### Crystals that contain zirconium screened for a prescribed density

This section describes a search among 10 crystals that contain zirconium for a density of 8.676 g/cm³, with a tolerance of 0.200 g/cm³. Calculations are performed with SCAN in VASP 6.6.1, one candidate at a time. The candidates are listed below together with their mean atomic mass, which is known beforehand.

| candidate | structure | mean atomic mass (u) |
|---|---|---|
| LiZr2Sb3 | P-4m2 | 92 |
| ZrN | rock salt | 53 |
| ZrNi2Sn | P6_3/mmc | 82 |
| ZrTaVSi6 | P2 | 55 |
| Zr2TiMo2N5 | R-3m | 49 |
| Zr3Hg | Pm-3n | 119 |
| ZrSO | P2_13 | 46 |
| ZrInNi2 | Heusler | 81 |
| ZrTi5N6 | C2/m | 35 |
| ZrGeO4 | I-4m2 | 38 |

Among crystals that contain zirconium, earlier results show that the density is mostly higher where the mean atomic mass is higher. The candidates are chosen with this in mind.

The calculation of ZrN is carried out first and gives 7.252 g/cm³. A higher mean atomic mass is sought in the next candidate because the last result lies below the target. This leads to ZrInNi2, with 81 u, which gives 8.842 g/cm³. The target is met by ZrInNi2, with a value of 8.842 g/cm³. The search required two runs.